GPAW calculations with PBEsol guide the search. The target is a band gap of 0.67 eV for CuCl (wurtzite), within 0.01 eV. We vary the biaxial strain in the (0001) plane. Our data set gives results at -3, -1.5, 0, +1.5 and +3 % only.

We begin with +3 %. This gives 0.51 eV. With the first run placed at the extreme end of the range and its result too low, the search could only move in one direction. +1.5 % was therefore tried next, giving 0.53 eV. The change helps, but too little. The next run goes further, to 0 %, and yields 0.56 eV. The last step goes the right way but not far enough. We move on to -1.5 %. It gives 0.61 eV. A straight line through the last two runs reaches the target at about -3.3 %. The nearest available setting is -3 %. It gives 0.67 eV. That is close enough to 0.67 eV, and we stop here after five runs.